At which strain along [11-20] under uniaxial stress does the mean nearest-neighbour distance of ScAlN2 (R-3m) reach 2.076 Å, within 0.002 Å? We answer this with r2SCAN calculations in the unnamed plane-wave code. We can only run the calculations at 0, +1, +2 and +3 %.

We start at 0 % and get 2.114 Å. The value from the first run, made at the extreme setting, is too high. With only one direction left, we take +1 % next. The result is 2.101 Å. Following a straight line through the two latest results, the target should lie near +2.9 %. The run at +3 %, the nearest setting, gives 2.076 Å. This is close enough to 2.076 Å: 2.076 Å at +3 %, found in three runs.

For reference, here are all the runs from this search, in the order they were carried out:

```
strain (%)  mean nearest-neighbour distance (Å)
0                                         2.114
1                                         2.101
3                                         2.076
```